Target: density of 16.368 g/cm³ (tolerance 0.400 g/cm³). Candidates: 15 crystals of two elements. Method: r2SCAN, GPAW, one candidate per run. Mean atomic mass is already known for each candidate:

| candidate | structure | mean atomic mass (u) |
|---|---|---|
| Cu3Pb | R-3m | 99 |
| Mg3Bi | Cu3Au type | 70 |
| Nb2Mo3 | C2/m | 95 |
| GaMo3 | Cmmm | 89 |
| SiGe7 | R3 | 67 |
| MgTe2 | P6_3/mmc | 93 |
| AlAg | Cmmm | 67 |
| PbS2 | I4/mcm | 90 |
| InAg3 | P-3m1 | 110 |
| NbW | Cmmm | 138 |
| TlCl | zinc blende | 120 |
| GaAu | Pnma | 133 |
| NiPt2 | fluorite | 150 |
| NiO | CsCl type | 37 |
| Au3Pb | Fm-3m | 200 |

In earlier results for crystals of two elements, mean atomic mass and density mostly rise together: a higher mean atomic mass means a higher density. This informs which candidate is tried.

AlAg is calculated first. Result: 6.667 g/cm³.

This is too low, so a crystal with a higher mean atomic mass is next: NiPt2, with 150 u. It gives 15.825 g/cm³.

The result falls short of the target. The next choice, Au3Pb, has a higher mean atomic mass of 200 u and gives 16.162 g/cm³.

The result matches 16.368 g/cm³, so this crystal is the one sought. The search ends after three runs.